## Crystals of three elements screened by volume per atom

We seek, among 10 crystals of three elements, one whose volume per atom is 15.92 Å³ within 0.60 Å³, calculating the volume per atom of one candidate at a time with PET-OMAD-S in UPET 0.3.1.

Candidates and their known mean atomic mass:

```json
[
  {"candidate": "Na3LiS4", "structure": "P-6m2", "mean atomic mass (u)": 25.52},
  {"candidate": "Ti2CdSi", "structure": "P4/mmm", "mean atomic mass (u)": 59.06},
  {"candidate": "CsYTe2", "structure": "R-3m", "mean atomic mass (u)": 119.25},
  {"candidate": "SiGe2Sn", "structure": "Pm", "mean atomic mass (u)": 73.01},
  {"candidate": "SiPbSb2", "structure": "R3m", "mean atomic mass (u)": 119.70},
  {"candidate": "Ga2AsP", "structure": "R3m", "mean atomic mass (u)": 61.34},
  {"candidate": "Al3Ga2Sb5", "structure": "R3m", "mean atomic mass (u)": 82.92},
  {"candidate": "Cd6Se5S", "structure": "Cm", "mean atomic mass (u)": 91.78},
  {"candidate": "ZrVSi", "structure": "P4/nmm", "mean atomic mass (u)": 56.75},
  {"candidate": "Ta2NbN3", "structure": "Imm2", "mean atomic mass (u)": 82.80}
]
```

For crystals of three elements, earlier results indicate that mean atomic mass and volume per atom mostly rise together: a higher mean atomic mass usually means a larger volume per atom. The next candidate is picked on this basis.

The first candidate is CsYTe2. Its volume per atom: 37.70 Å³. Too high. Next candidate, lower in mean atomic mass: ZrVSi (56.75 u), with 15.93 Å³. This crystal is the one sought, and the search ends.